Screening of crystals that contain lanthanum for a given formation energy

The question is which of 9 crystals that contain lanthanum has a formation energy of -0.759 eV/atom, within 0.100 eV/atom. The formation energy is calculated for one candidate at a time with PBE in VASP 6.6.1.

The mean nearest-neighbour distance of each candidate is known from earlier calculations and is listed below.

| candidate | structure | mean nearest-neighbour distance (Å) |
|---|---|---|
| La2ScFeO6 | R-3 | 2.08 |
| Li6LaYBi4 | P2/m | 2.90 |
| LaH2Cl | P6/mmm | 2.50 |
| LaNiPt4 | Cmmm | 2.70 |
| LaZnNi | P-62m | 2.77 |
| KLaTi2O6 | Pmm2 | 2.07 |
| LaMnPb2 | I4/mmm | 3.11 |
| La2AlBiO6 | P4/mmm | 2.14 |
| RbLaTi2O6 | P4/mmm | 2.13 |

Earlier results show a trend for crystals that contain lanthanum: those with a larger mean nearest-neighbour distance mostly have a higher formation energy. Candidates are chosen with this in mind.

For LaZnNi, the first candidate, the result is -0.394 eV/atom.

The result lies above the target. Moving to a smaller mean nearest-neighbour distance, the next candidate is LaH2Cl (2.50 Å), which gives -1.104 eV/atom.

Joining the last two results by a straight line places the target near a mean nearest-neighbour distance of 2.63 Å. Among the candidates left, LaNiPt4 (2.70 Å) is the closest, and its calculation yields -0.710 eV/atom.

The crystal thus meets the target of -0.759 eV/atom, and the search concludes.